Screening films with (001) faces for a target value of the ionisation energy

Using PBE in SIESTA 5.4.2, the ionisation energy is calculated for one candidate after another, in order to find which of 8 films with (001) faces reaches 6.826 eV within 0.100 eV. The crystal structures had been relaxed with r2SCAN before these calculations. Earlier calculations provide the band gap for every candidate, as shown below.

| candidate | crystal structure | film | band gap (eV) |
|---|---|---|---|
| HfTiO4(001) | C2/m | 19.6 Å | 3.154 |
| RbBSe3(001) | P2_1/c | 8.9 Å | 1.712 |
| MoPbO4(001) | I4_1/a | 12.0 Å | 2.623 |
| NaBrO3(001) | P2_13 | 6.7 Å | 4.454 |
| BiS2(001) | C2/m | 22.0 Å | 1.189 |
| ZrO2(001) | P2_1/c | 5.2 Å | 3.864 |
| ZrHfO4(001) | P-42_1m | 6.4 Å | 3.967 |
| ZrTiO4(001) | P2_1 | 15.4 Å | 2.602 |

The choice is guided by earlier results for films with (001) faces: where the band gap is larger, the ionisation energy is mostly higher as well.

1. For HfTiO4(001), the first candidate, the calculation gives 6.527 eV.
2. Since the value is too low, a candidate with a larger band gap is chosen, namely ZrO2(001) (3.864 eV). The calculation gives 6.891 eV.

This lies within the tolerance, and the crystal is accordingly the one sought.